This section looks for the biaxial strain in its plane that brings the film height of GeSb2Te4 (single layer) to 11.337 Å within 0.020 Å. Each run is a PBE calculation in GPAW. Calculations are limited to this set: -2, -1, 0, +1 and +2 %.

Our starting point is 0 %, with a result of 11.123 Å. Too low so far. To see which way the value moves, we try +2 % and get 10.930 Å.

The linear estimate from the last two runs is about −2.2 %. At −2 %, the nearest available setting, we get 11.327 Å. That is close enough to 11.337 Å, and the search ends after three runs.